Take LaTaN2O (Fmmm). We change its strain along [010] under uniaxial stress until the density is 9.13 g/cm³, within 0.01 g/cm³. The calculations are PET-MAD-S 1.6, done in UPET. There are runs at -2, -1, 0, +1 and +2 %. Those are the only settings we can use.

First try: +1 %. That gives 9.18 g/cm³. The value came out too high. What we know is that stretching a crystal usually lowers its density. So +2 % is the sensible next step. It gives 9.12 g/cm³. That result falls inside the tolerance. The search ends here, with two runs in total.